Crystals of three elements: locating a target minimum direct gap

Calculations with PBEsol in FLEUR MaX-R8.1, done one candidate at a time, are used to find which of 10 crystals of three elements has a minimum direct gap of 1.622 eV within 0.090 eV. Structural relaxation preceded these calculations and was done with r2SCAN.

Each candidate's mean atomic mass, known beforehand, is given in the following table.

| candidate | structure | mean atomic mass (u) |
|---|---|---|
| Mg5Se4S | Immm | 46.95 |
| RbTaN2 | R-3m | 73.61 |
| ScAlO3 | R-3c | 23.99 |
| LaTeCl | P4/nmm | 100.65 |
| Lu4Ti3O12 | R-3 | 54.50 |
| HfSnO4 | P-4m2 | 60.20 |
| Sr2PbO4 | Pbam | 63.78 |
| LuScO3 | R3m | 53.58 |
| ScNbO4 | P2/c | 33.64 |
| Sc4InN5 | I4/m | 36.47 |

Within crystals of three elements, earlier results link a higher mean atomic mass to a smaller minimum direct gap in most cases, which guides the choice of candidates.

Starting with ScNbO4 gives 3.569 eV. Too high a value calls for a higher mean atomic mass. The candidate RbTaN2, with 73.61 u, is calculated next and gives 1.697 eV. This is the crystal the search was looking for, found after two runs.